### Tuning the density of FeNiB2 (Pmn2_1) by biaxial strain in the (001) plane

The goal is a density of 7.388 g/cm³ for FeNiB2 (Pmn2_1), within 0.020 g/cm³. We vary the biaxial strain in the (001) plane and calculate with PET-OMAD-S in UPET 0.3.1. Calculations are available only at -1, 0, +1 and +2 %.

The first run, at 0 %, gives 7.340 g/cm³. The value so far is too low. Since stretching a crystal usually lowers its density, the next run uses −1 %. It gives 7.429 g/cm³. Between the neighbouring settings −1 % and 0 %, the result passes through the target of 7.388 g/cm³. Neither setting is within the tolerance. The nearest result is 7.429 g/cm³ at −1 %. By linear interpolation, the target would be reached at about −0.5 %.